The question here is which biaxial strain in the (111) plane gives InAs (rock salt) a density of 6.74 g/cm³, within 0.01 g/cm³. We calculate the density with r2SCAN, using VASP. The calculations are possible at -0.8, 0, +0.8 and +1.6 % and at no other setting.

The search starts at 0 %, where the result is 6.85 g/cm³.

The current value is too high, and stretching a crystal usually lowers its density. The next setting is therefore +1.6 %. It returns 6.74 g/cm³. This lies within the tolerance of the target, so the search ends after two runs.